To find the biaxial strain in the (010) plane at which Ba2ScTaO6 (Pmm2) attains a band gap of 1.149 eV, within 0.005 eV, we performed a series of RPBE calculations with GPAW 26.7.0. The crystal structures used in these calculations had been relaxed beforehand with PBEsol. Since runs are possible only at -3, -2, -1 and 0 %, the answer is restricted to these values.

The first calculation, at 0 %, gives 1.257 eV. With the first run at the edge of the range giving too high a value, the search could continue in one direction only, and the run at -1 % then gave 1.163 eV. The last step moved the value in the right direction but not far enough, so we continued to -2 %, which gives 1.151 eV. The result is thus within the tolerance, and the search concluded after three runs in total.